Using PBE in Quantum ESPRESSO, we will search for the biaxial strain in the (0001) plane at which the mean nearest-neighbour distance of Li2NbBiO6 (R-3) comes to 2.017 Å, allowing a deviation of 0.002 Å. Before you choose, check which settings are available. The calculations exist only for 0, +0.75, +1.5 and +2.25 %.

Our first try is at 0 %, and it gives 1.985 Å. So far the value is too low. Since stretching a crystal usually moves its atoms apart, the next setting should lie on the side this points to, so we try +0.75 %. It gives 1.995 Å. Next, we draw a straight line through the last two points. It meets the target near +2.40 %, so we run at +2.25 %, the closest setting, and get 2.016 Å. We are now within the tolerance, which ends the search after three runs.